Find the pressure at which CsInSO (Pmm2) has a lattice parameter b of 3.939 Å, within 0.010 Å. The runs use MACE-MPA-0 in MACE 0.3.16. Runs are possible only at 0, 1.5, 3 and 4.5 GPa.

At 0 GPa, the first run gives 4.096 Å. The value is too high. We know that pressure usually shortens the lattice parameters, so 3 GPa is the setting to try, and it yields 3.933 Å. The result meets the target 3.939 Å within the tolerance, so no further run is needed. Between the runs, an interpolation puts exactly 3.939 Å at about 2.89 GPa.